Here the goal is a mean nearest-neighbour distance of 2.3715 Å for AlIn3P4 (I-42m), within 0.0040 Å, and the setting to vary is share of In replaced by Ga. All runs use PBEsol in Quantum ESPRESSO. Settings other than 0, 16.7, 66.7, 83.3 and 100 % could not be run, so only those values are covered.

First try: 0 %, which gives 2.4384 Å. With the first run at the end of the range already too high, the search could only move one way. Running 16.7 % gave 2.4272 Å. Linearly, the last two runs point to about 100 %. I used 100 %, the nearest setting, and got 2.3568 Å. From a linear estimate through the last two runs, the target should be near 83 %. The closest available setting, 83.3 %, gives 2.3687 Å. With that, the target is met within tolerance and no further runs are needed.

All runs in one place, in the order they were done:

| share replaced (%) | mean nearest-neighbour distance (Å) |
|---|---|
| 0 | 2.4384 |
| 16.7 | 2.4272 |
| 100 | 2.3568 |
| 83.3 | 2.3687 |